For PtSnSeS3 (P3m1), we need the biaxial strain in the (0001) plane at which its minimum direct gap comes to 1.726 eV within 0.010 eV. We find it with HSE06@PBE runs in GPAW 26.7.0. Before these calculations, the crystal structures were relaxed with PBE+D3(BJ). Only the settings -0.8, 0, +0.8 and +1.6 % are available for runs.

We start at 0 % and obtain 1.903 eV. Too high so far. To find the right direction, a second run at +1.6 % is made, giving 1.731 eV. The target of 1.726 eV is thus met within the tolerance after two runs.